The aim here is to find the biaxial strain in the (0001) plane at which the mean nearest-neighbour distance of Ti3Nb3Al2C4 (P3m1) reaches 2.2574 Å, within 0.0005 Å. This is done with calculations using PET-OMAD-S in UPET 0.3.1. Only a fixed set of settings is available for the runs, namely 0, +0.5, +1 and +1.5 %.

The search starts at 0 %, where the result is 2.2543 Å.
The current result is too low. From physics it is known that stretching a crystal usually moves its atoms apart. Following this, the next run used +0.5 % and gave 2.2574 Å.
This meets the target of 2.2574 Å within the tolerance, and the search ends.